## Finding a crystal with a chosen formation energy among crystals that contain lanthanum

The target is a formation energy of −0.677 eV/atom, within 0.100 eV/atom, among 12 crystals that contain lanthanum. Calculations with PBEsol in Quantum ESPRESSO 7.5 were done for one candidate at a time. Values of the mean nearest-neighbour distance from earlier calculations are available for all the candidates and are listed in the table.

| candidate | mean nearest-neighbour distance (Å) |
|---|---|
| LaCoAgGe2 (I-4m2) | 2.64 |
| KLaTiO4 (P4/nmm) | 2.11 |
| La2ScGaO6 (P4/mmm) | 2.11 |
| LaCu5 (P6/mmm) | 2.57 |
| LaRh2Ge2 (I4/mmm) | 2.61 |
| LaRu3As2 (P6/mmm) | 2.60 |
| LaCu2Si2 (I4/mmm) | 2.55 |
| LaPtSb (half-Heusler) | 2.93 |
| LaTiO3 (Pnma) | 2.09 |
| La2ScAlSe6 (Fm-3m) | 2.64 |
| LaYSc2O6 (P-3m1) | 2.10 |
| LaGaHg (P-6m2) | 2.91 |

Among crystals that contain lanthanum, previous results show that the formation energy is mostly higher where the mean nearest-neighbour distance is larger, so the choice was guided by the mean nearest-neighbour distance.

The calculation for LaYSc2O6, the first candidate, gives −3.574 eV/atom. The result falls short of the target, so LaGaHg was chosen for its larger mean nearest-neighbour distance (2.91 Å). It gives −0.609 eV/atom. This lies close enough to the target of −0.677 eV/atom, so the search ended with this crystal after two runs.